### Ga4Te2SeS (P3m1): finding the biaxial strain in the (0001) plane that gives the wanted strain normal to the plane

I want to know at which biaxial strain in the (0001) plane the strain normal to the plane of Ga4Te2SeS (P3m1) reaches 1.705 %, within 0.200 %. I answer this with PBE+D3(BJ) calculations in the unnamed plane-wave code. The available runs cover -2.4, -1.2, +1.2 and +2.4 % and nothing in between.

I start at -1.2 % and get 0.931 %. At this point the value was too low, and it is known that a crystal that is stretched in a plane usually gets thinner across it. Following that, I tried -2.4 %, which gave 1.769 %. That is within the tolerance, so I ended the search here after two runs.